Finding the strain along [110] under uniaxial stress that gives BN (zinc blende) the wanted transverse strain

At which strain along [110] under uniaxial stress does the transverse strain of BN (zinc blende) reach -0.24 %, within 0.03 %? To answer this I ran calculations with LDA in CP2K. Please keep in mind that the runs are restricted to -2.4, -1.2, +1.2 and +2.4 %.

The first run, at -1.2 %, gave 0.12 %. With the result too high, I relied on the fact that a crystal that is stretched in one direction usually shrinks across it. That points towards +2.4 %, which gave -0.25 %. As this is within the tolerance, no further runs were needed. The search took two runs in total. Interpolating between the runs, exactly -0.24 % would be reached at about +2.30 %.